The task: find, among 11 crystals that contain aluminium, a crystal whose bulk modulus equals 233.38 GPa to within 5.00 GPa. MACE-MPA-0+D3(BJ) calculations in MACE handle one candidate at a time. Earlier calculations supply the mean nearest-neighbour distance for all candidates. We list them in the table below.

| candidate | mean nearest-neighbour distance (Å) |
|---|---|
| BaTiAl2O6 (P4/mmm) | 1.99 |
| Al2GaInO6 (P-3m1) | 1.92 |
| MgAl2Ga2CdO8 (Imm2) | 1.96 |
| ScZn2Al2InO8 (C2/m) | 1.98 |
| LaAl2BiO6 (P-3m1) | 1.97 |
| NbAlO4 (Pnc2) | 1.89 |
| AlInBi2 (F-43m) | 2.80 |
| InAlN2 (Pmn2_1) | 1.94 |
| AlGaSe3 (R32) | 2.51 |
| AlBN2 (P3m1) | 1.63 |
| AlGaCu2O4 (Pnnm) | 1.88 |

For crystals that contain aluminium, earlier results link a larger mean nearest-neighbour distance mostly to a lower bulk modulus. We pick candidates with this in mind.

The first candidate is InAlN2, and its bulk modulus comes out as 147.02 GPa. The value lies below the target, so the next candidate has a smaller mean nearest-neighbour distance: AlGaCu2O4 at 1.88 Å, giving 160.42 GPa. We need a smaller mean nearest-neighbour distance and take AlBN2, with 1.63 Å. It returns 231.57 GPa. That matches the target 233.38 GPa within the tolerance, and the search stops at this crystal after three runs.